**On the choice of share of W replaced by Ta that gives WN (WC type) a desired density**

For WN (WC type), the aim is to find the share of W replaced by Ta at which the density comes to 16.07 g/cm³ within 0.09 g/cm³. Calculations with MACE-MPA-0, carried out in MACE, settle the matter. Runs are possible at no settings other than 0, 33.3, 66.7 and 100 %, so the question can be answered only to within the spacing of this set.

Starting at 100 %, one obtains 14.91 g/cm³. The search began at an end of the available settings, where the result proved too low. With every remaining option on the opposite side, the natural next step was 33.3 %, and it produced 16.10 g/cm³. The value is within the tolerance, so the search stops at this point.